Finding among cadmium-doped crystals a crystal with a target change in volume per atom

The exercise asked which of 11 cadmium-doped crystals had a change in volume per atom of 1.9 %, within 0.1 %. The change in volume per atom was calculated with SevenNet-l3i5 in SevenNet 0.13.0, one candidate at a time. The table below lists the distance to the site's neighbours of each candidate, taken from earlier calculations.

| candidate | crystal structure | defect | mean distance to neighbours (Å) |
|---|---|---|---|
| V3Al | Pm-3n | Cd-doped, cell of 32 atoms | 2.779 |
| InCuO2 | P6_3/mmc | Cd-doped, cell of 32 atoms | 2.319 |
| Si3N4 | P6_3/m | Cd-doped, cell of 42 atoms | 2.103 |
| Al4Bi2O9 | Pbam | Cd-doped, cell of 30 atoms | 2.250 |
| AlGaInBP4 | Pm | Cd-doped, cell of 32 atoms | 2.524 |
| CuBS2 | I-42d | Cd-doped, cell of 40 atoms | 2.484 |
| Cr4AlGaC2 | P-6m2 | Cd-doped, cell of 32 atoms | 2.811 |
| Al2GaInO6 | R3 | Cd-doped, cell of 40 atoms | 2.303 |
| Zn6SeS5 | P3m1 | Cd-doped, cell of 36 atoms | 2.535 |
| In2Au3Pd6Bi | I4/mmm | Cd-doped, cell of 24 atoms | 3.016 |
| SrAlSi | P-6m2 | Cd-doped, cell of 24 atoms | 2.549 |

The choice was guided by earlier results for cadmium-doped crystals: among them, a larger distance to the site's neighbours mostly came with a smaller change in volume per atom.

The first candidate was Cd-doped Zn6SeS5, whose change in volume per atom came out as 1.5 %. The last value fell short of the target, so Cd-doped CuBS2, with its smaller distance to the site's neighbours of 2.484 Å, was calculated next, giving 2.0 %. The result was within the tolerance of the target, which identified this crystal as the one sought.